Identifying a crystal with a set minimum direct gap among crystals that contain lithium

Using GPAW with r2SCAN, minimum direct gap is calculated candidate by candidate to find which of 11 crystals that contain lithium reaches 5.237 eV within 0.200 eV. The structures used here come from relaxations with PBE.

For every candidate, mean atomic mass is known in advance:

| candidate | mean atomic mass (u) |
|---|---|
| LiSbO2 (R-3m) | 40.17 |
| NaLiTa2O4 (P-3m1) | 56.98 |
| Li3Bi (P6_3/mmc) | 57.45 |
| Li2ClF (P4/mmm) | 17.08 |
| Cs2LiLaCl6 (Fm-3m) | 62.44 |
| LiGaS2 (R3m) | 35.20 |
| Li8SiGeO8 (Amm2) | 15.79 |
| Li2TaNbO6 (R-3) | 38.37 |
| LiHf2BiO6 (P4/mmm) | 66.89 |
| Ba2NaLiBi2 (P-62m) | 120.42 |
| Li2ZrO3 (C2/c) | 25.52 |

For crystals that contain lithium, earlier results show that a higher mean atomic mass mostly goes with a smaller minimum direct gap. This trend guides the choice of the next candidate. The first candidate, Li2ZrO3, gives a minimum direct gap of 4.456 eV. A lower mean atomic mass is needed, and Li8SiGeO8 (15.79 u) is calculated next, returning 5.123 eV. Since this agrees with the target of 5.237 eV, the search ends with this crystal.